This entry seeks, among 17 crystals that contain indium, one with an effective electron mass of 0.69 mₑ, within 0.03 mₑ. The effective electron mass is calculated for one candidate at a time with PBEsol in VASP. From earlier calculations, the minimum direct gap of every candidate is already known:

\begin{tabular}{lrr}
\hline
candidate & structure & minimum direct gap (eV) \\
\hline
Li3InF6 & Fm-3m & 4.946 \\
RbKNaInCl6 & F-43m & 3.142 \\
Al2InAs3 & Imm2 & 1.028 \\
CrIn2O6 & P-31m & 0.627 \\
Al3GaInP5 & R3m & 1.289 \\
Hf2In2O7 & C2/m & 2.619 \\
In3BiO6 & R3 & 2.287 \\
TaInPt & half-Heusler & 1.014 \\
Ga3InCd2O8 & R-3m & 1.399 \\
Al3GaIn2N6 & P3m1 & 0.742 \\
CsKInAgCl6 & P4/nmm & 0.768 \\
Ga2InBiO6 & R3 & 2.526 \\
LuInSi2O7 & C2 & 3.480 \\
Sc2Ga2InN5 & C2/m & 1.977 \\
AlIn2As3 & Cc & 0.341 \\
BaAlInO4 & R3m & 2.140 \\
Al6InN7 & R-3m & 3.308 \\
\hline
\end{tabular}

Among crystals that contain indium, a larger minimum direct gap has mostly gone with a larger effective electron mass in earlier results, and the search uses this to choose.

A first calculation, for CsKInAgCl6, yields 0.26 mₑ. Since the result falls short of the target, Ga2InBiO6 follows, its minimum direct gap being larger at 2.526 eV. The result is 0.43 mₑ. The value is below the target. A candidate with a larger minimum direct gap, LuInSi2O7 at 3.480 eV, gives 0.44 mₑ. With the result too low, Li3InF6 is chosen for its larger minimum direct gap of 4.946 eV. It returns 0.67 mₑ. This crystal matches the target of 0.69 mₑ and is the one that was looked for. The search ends after four runs.